Target: a lattice parameter c of 7.5383 Å for HfTi2NbSi4 (Pmmm), within 0.0020 Å. Variable: pressure. Method: PBEsol in SIESTA. Runs are available only at 0, 2.5, 5 and 7.5 GPa.

Run 1 at 0 GPa yields 7.5832 Å. The value is too high. Since pressure usually shortens the lattice parameters, the next setting is 2.5 GPa, which gives 7.5671 Å. The last two runs, joined by a straight line, put the target near 7.0 GPa. The run at 7.5 GPa, the closest setting available, gives 7.5386 Å. This meets the target of 7.5383 Å within tolerance, so no further runs are needed.